## The pressure at which Rb4PdPtF12 (R-3m) reaches the wanted mean nearest-neighbour distance

The question was which pressure brings the mean nearest-neighbour distance of Rb4PdPtF12 (R-3m) to 2.2012 Å, give or take 0.0030 Å. I answered it with PBE runs in CP2K. We can only run it at 0, 1.5, 3 and 6 GPa.

I began with a run at 0 GPa. It came out at 2.2221 Å. So far the value is too high. Since pressure usually brings the atoms closer together, the next setting should be 1.5 GPa. It gives 2.2011 Å. So 1.5 GPa does it, with 2.2011 Å. In total I needed two runs.